For MoSnS4 (single layer), we ask which biaxial strain in its plane gives a mean nearest-neighbour distance of 2.481 Å, with a tolerance of 0.001 Å, and answer it with CHGNet 0.3.0 runs in the chgnet package. Runs can be performed at -1, 0, +1 and +2 %, but not at any intermediate setting.

Starting at +2 %, we obtain 2.489 Å.

The value we have is too high, and stretching a crystal usually moves its atoms apart. This places the next run at +1 %, which returns 2.485 Å.

Drawing a straight line through the latest two points puts the target near 0.0 %. At 0 %, the closest setting, the result is 2.479 Å.

Between the neighbouring settings 0 % and +1 % the result passes through 2.481 Å, yet neither run falls within the tolerance. Of the two, 0 % is closer, giving 2.479 Å. Interpolating linearly, we expect the target at roughly +0.3 %.

Below is a summary of every run so far, listed in the order they were done.

| strain (%) | mean nearest-neighbour distance (Å) |
|---|---|
| 2 | 2.489 |
| 1 | 2.485 |
| 0 | 2.479 |